The question in this section is which of 12 crystals that contain mercury has a maximum zone-centre phonon frequency without LO shift of 188.6 cm⁻¹, to within 6.0 cm⁻¹. The maximum zone-centre phonon frequency without LO shift was calculated one candidate at a time with PBEsol in Quantum ESPRESSO 7.5.

Earlier calculations give the bulk modulus for every candidate, as shown in the following table.

```
candidate   structure  bulk modulus (GPa)
ZnCd2HgTe4      P-4m2               44.08
HgF2         fluorite              101.60
CdHg2Se3         Imm2               51.67
ZnHgSe2         P-4m2               57.84
Zn2HgS3         I-4m2               72.62
ZnHgS2          P-4m2               70.14
Zr3Hg           Pm-3n              116.85
Hg2TeS          P-4m2               49.27
ZnHgS2            R3m               67.18
HgCdTe2          P3m1               41.65
CdHgS2           P3m1               60.60
CdHgO2           R-3m               89.68
```

In earlier results for crystals that contain mercury, the bulk modulus and the maximum zone-centre phonon frequency without LO shift mostly rise together, with a higher bulk modulus going with a higher maximum zone-centre phonon frequency without LO shift, and this guided the choice.

For the first candidate, ZnHgSe2, the maximum zone-centre phonon frequency without LO shift is 207.6 cm⁻¹. The value is above the target, so the next candidate has a lower bulk modulus. This is CdHg2Se3 (51.67 GPa), which gives 184.5 cm⁻¹. Since this is within the tolerance, the search ended here with the crystal that was being looked for, having needed two runs.